The task: find the share of Sb replaced by P at which AlSb (zinc blende) has a maximum zone-centre vibration frequency of 333.1 cm⁻¹, to within 5.0 cm⁻¹. Each run is a PBEsol calculation in VASP. Only the settings 0, 25, 50, 75 and 100 % are available for runs.

At 50 %, the first result is 383.3 cm⁻¹. We are too high, and a single run says nothing about the direction. So we also run at 25 %, which gives 362.6 cm⁻¹. Right direction, but not far enough. The next run, at 0 %, gives 336.1 cm⁻¹. That is close enough to 333.1 cm⁻¹, so we stop.